Calculations with PBE, performed in VASP 6.6.1, are used to determine the biaxial strain in the (001) plane at which the strain normal to the plane of Ba2TiSnO6 (P4mm) equals -0.8 % to within 0.2 %. Within this study, a crystal can be evaluated at -2, -1, +1 and +2 % only.

The initial setting is -1 %. This gives 1.0 %.

So far the value is too high. It is known that a crystal that is stretched in a plane usually gets thinner across it. The search therefore moves to +1 %, and the result is -0.9 %.

This value satisfies the tolerance, and the search therefore ends.